The task in this exercise is to find the share of Si replaced by Ge that brings the band gap of Si2N2O (Cmc2_1) to 5.0 eV, to within 0.1 eV, using PBEsol as implemented in the unnamed plane-wave code. Calculations are available only at the following settings: 0, 25, 50, 75 and 100 %.

To start, we try 25 %, which gives 4.2 eV. Because the result is too low and one run gives no direction, we add a run at 75 %, which yields 3.2 eV. The last step took us away from the target. At 0 %, on the other side, the result is 4.9 eV. Since this result is within the tolerance of the target, no further run is needed.

Below, the runs just described are set out in the order they were performed.

```
share replaced (%)  band gap (eV)
25                            4.2
75                            3.2
0                             4.9
```